Sought here is a crystal among 12 films that contain indium with an ionisation energy of 8.7 eV, within 0.1 eV. Values come from HSE06@PBE in GPAW, one candidate at a time. Relaxation of the structures had been done with LDA ahead of these runs.

Each candidate's band gap, known from earlier calculations, is shown in the table.

```
candidate             crystal structure                     film  band gap (eV)
AlInS3(10-10)                  P6_3/mmc                   13.5 Å            1.8
AlGa2In2As5(010)                     Cm                    4.1 Å            2.3
AlIn3As4(010)                        Cm                    6.3 Å            0.9
In2Si2O7(110)                      C2/m                   10.3 Å            4.4
Ga3InO6(100)                          –  12 Å, In at the surface            3.9
In2S3(0001)                        R-3c                   11.6 Å            1.7
Al3InO6(0001)                         –   9 Å, In at the surface            3.5
Ga2InAs3(010)                      Imm2                   18.3 Å            1.2
GaInN2(11-20)                         –   8 Å, In at the surface            1.8
Y2Ga5In3N10(11-20)                    –    8 Å, Y at the surface            2.3
Al2Ga2In2As5P(11-20)                  –    8 Å, P at the surface            1.7
InAlSb2(11-20)                      R3m                   11.1 Å            1.0
```

For films that contain indium, a larger band gap has mostly gone with a higher ionisation energy in earlier results. The choice is guided by that.

A first calculation, for Al2Ga2In2As5P(11-20), returns 5.5 eV. That is too low, so a crystal with a larger band gap is next: Ga3InO6(100), whose band gap is 3.9 eV. It gives 7.8 eV. Since the result falls short of the target, In2Si2O7(110) follows, with a larger band gap of 4.4 eV, and yields 8.7 eV. The search ends here, after three runs: this crystal meets the target, 8.7 eV.